Search among sheets that contain vanadium for a target net spin moment per atom

Among 11 sheets that contain vanadium, which one has a net spin moment per atom of 0.66 μB, within 0.02 μB? PBE+D3(BJ) calculations in the unnamed code are run for one candidate at a time. Earlier calculations give the density of states near the Fermi level of each candidate:

\begin{tabular}{lrr}
\hline
candidate & form & DOS within 0.2 eV of the Fermi level (states/eV per atom) \\
\hline
TiVTe4 & single layer & 0.56 \\
NbVSnS6 & 2 layers & 0.40 \\
V4Te6SeS & single layer & 0.64 \\
VSnS4 & 3 layers & 0.40 \\
Ta3VSe8 & single layer & 0.41 \\
VSe2 & 4 layers & 0.68 \\
TiVSnS6 & single layer & 0.38 \\
VClO & 2 layers & 0.74 \\
VSnSeS3 & single layer & 0.48 \\
VBrO & 2 layers & 0.77 \\
HfVS4 & single layer & 0.45 \\
\hline
\end{tabular}

Among sheets that contain vanadium, those with a higher density of states near the Fermi level mostly have a larger net spin moment per atom. The search uses this. HfVS4 is calculated first. It gives 0.17 μB. This is too low. The next candidate is VBrO, whose density of states near the Fermi level is higher, at 0.77 states/eV per atom. It gives 0.67 μB. That matches 0.66 μB. Search done after two runs.